### Ti2SeS3 (single layer): solving for the strain along a shortest lattice vector under uniaxial stress that yields a given ionisation energy

The question here is at which strain along a shortest lattice vector under uniaxial stress the ionisation energy of Ti2SeS3 (single layer) reaches 6.14 eV, within 0.02 eV. We answer it with r2SCAN calculations in VASP 6.6.1. Before these calculations, the crystal structures had been relaxed with LDA. The set of settings that can be run is fixed to -2, -1, 0, +1 and +2 %.

Running at 0 % first, we obtain 6.41 eV.

We are above the target, but one run does not give us a slope. At +1 %, the next run gives 6.52 eV.

A straight line through the last two runs reaches the target at about -2.5 %. The nearest available setting is -2 %, which gives 6.15 eV.

Since the value is within the tolerance, the workflow stops at this point.